Finding the strain along [0001] under uniaxial stress at which Si2GeSn (P3m1) reaches a target volume per atom

At which strain along [0001] under uniaxial stress does Si2GeSn (P3m1) attain a volume per atom of 25.038 Å³ within 0.008 Å³? I address this question with GFN1-xTB in tblite. For this question I was limited to 0, +0.5, +1 and +1.5 %.

I begin at 0 %, where I find 24.933 Å³.
At this point my result was too low. It is known that stretching a crystal usually gives it more volume, so the next setting I chose was +1 %, and it yielded 25.041 Å³.
This matches the target of 25.038 Å³ within the tolerance, so I stopped the search after two runs.
An interpolation between the runs places exactly 25.038 Å³ near +0.972 %.